### Matching a target volume per atom within crystals of space group P4/mmm that contain chlorine

Looking among 14 crystals of space group P4/mmm that contain chlorine for a volume per atom of 26.062 Å³ within 1.000 Å³. Volume per atom is calculated for one candidate at a time, with PBE in VASP.

Known mean atomic mass of the candidates:

```
candidate,mean atomic mass (u)
Rb4FeSbCl12,52.49
NaCuCl2,39.36
Rb2SnPbCl6,70.95
CsBaBr2Cl,93.10
K2ReCl2F4,45.70
CsSnI2Cl,108.17
Rb2NaBiCl6,61.56
CsKCl2,60.73
Ca6AsPCl6,39.93
MgCuPCl,38.57
Li2ICl,44.06
Rb2LiBiCl6,59.96
CsLiPb2Cl6,76.70
NaAuCl2,72.72
```

Earlier results for crystals of space group P4/mmm that contain chlorine show that those with a higher mean atomic mass mostly have a larger volume per atom. This guides the choice. The first candidate, Rb4FeSbCl12, gives 31.099 Å³. This is too high, so a crystal with a lower mean atomic mass is taken next: Ca6AsPCl6, whose mean atomic mass is 39.93 u. It gives 27.126 Å³. To bring the result down, MgCuPCl was tried, having a lower mean atomic mass of 38.57 u. It gives 17.768 Å³. The value lies below the target, and a candidate with a higher mean atomic mass is taken: NaCuCl2 (39.36 u), which gives 19.520 Å³. The search ended without a match after four runs. From the results so far and the search rule, the wanted crystal should have a mean atomic mass between 39.36 u and 39.93 u, but no untried candidate falls in that range. The closest result was that of Ca6AsPCl6, at 27.126 Å³.